Using r2SCAN+D4 in the unnamed code, we calculate the effective electron mass of 10 crystals of space group P3m1 one after the other until one reaches 0.074 mₑ within 0.010 mₑ. Earlier calculations give the band gap of each candidate, as the following table lists.

```json
[
  {"candidate": "Al2GaSbAs2", "band gap (eV)": 0.4},
  {"candidate": "Ga4TeSe2S", "band gap (eV)": 1.1},
  {"candidate": "MgHg3S4", "band gap (eV)": 0.4},
  {"candidate": "MgZn4CdSe6", "band gap (eV)": 1.7},
  {"candidate": "Al4Se3S", "band gap (eV)": 1.6},
  {"candidate": "Mg3Zn2CdSe6", "band gap (eV)": 1.9},
  {"candidate": "AlGa2AsP2", "band gap (eV)": 1.6},
  {"candidate": "AlIn2AsP2", "band gap (eV)": 1.2},
  {"candidate": "Mg4ZnCdSe6", "band gap (eV)": 2.1},
  {"candidate": "In4Se3S", "band gap (eV)": 0.9}
]
```

The choice of candidates draws on earlier results for crystals of space group P3m1: within this group, a larger effective electron mass mostly accompanies a larger band gap.

1. The search starts with Ga4TeSe2S. Its effective electron mass is 0.172 mₑ.
2. The value lies above the target. We therefore choose In4Se3S, with a smaller band gap of 0.9 eV, and obtain 0.138 mₑ.
3. Too high a value calls for a smaller band gap. With 0.4 eV, Al2GaSbAs2 fits, and its calculation yields 0.083 mₑ.

This crystal matches the target 0.074 mₑ and ends the search after three runs.